We screened 11 films with (010) faces for an electron affinity of 3.54 eV, within 0.05 eV, by calculating one candidate at a time with HSE06 in VASP 6.6.1.

Prior calculations supplied the band gap for the candidates, which is tabulated as follows.

```
candidate       crystal structure    film  band gap (eV)
Sr2ZnBiP(010)              P2_1/m   6.7 Å          1.176
AlGa2As2P(010)               Imm2  17.8 Å          1.578
ZnInAgTe3(010)                 Cm   8.9 Å          2.035
Mg2CdSeS2(010)             Cmc2_1  10.7 Å          3.383
SrW2O6(010)                  C2/m  17.6 Å          2.617
Al4Sb2AsP(010)                 Cm   6.2 Å          0.760
SiGeN2O(010)                   Cc   8.5 Å          3.856
ThZrTiO6(010)                  Cm   7.8 Å          5.052
MgHgS2(010)                    Cm  10.3 Å          2.663
CdGeN2(010)                Pna2_1  13.7 Å          2.170
MgVO3(010)                   Cmcm  20.3 Å          3.600
```

Among films with (010) faces, a larger band gap had mostly gone with a smaller electron affinity in earlier results, and this was used to select the next candidate.

1. First, 4.17 eV was obtained for SrW2O6(010).
2. The result exceeded the target, so a candidate with a larger band gap was calculated next. For SiGeN2O(010), with 3.856 eV, the result was 3.55 eV.

This crystal was accordingly the one sought, and no further candidates were examined after two runs.